Nb3Sb (Pm-3n): search over biaxial strain in the (001) plane for a target volume per atom

Calculations with LDA in the unnamed code were used to find the biaxial strain in the (001) plane that brought the volume per atom of Nb3Sb (Pm-3n) to 17.32 Å³, within 0.04 Å³. Only the settings -3.6, -2.4, -1.2 and 0 % were available for runs.

Started at 0 %. Result: 17.60 Å³. So far the result was too high. It is known that stretching a crystal usually gives it more volume. On that basis -2.4 % was chosen next. It gave 17.05 Å³.

A linear estimate placed the target at about -1.2 %. The run was made at -1.2 % instead, as the nearest possible setting, and gave 17.32 Å³. The search ended here, since the result was inside the tolerance. Total: three runs.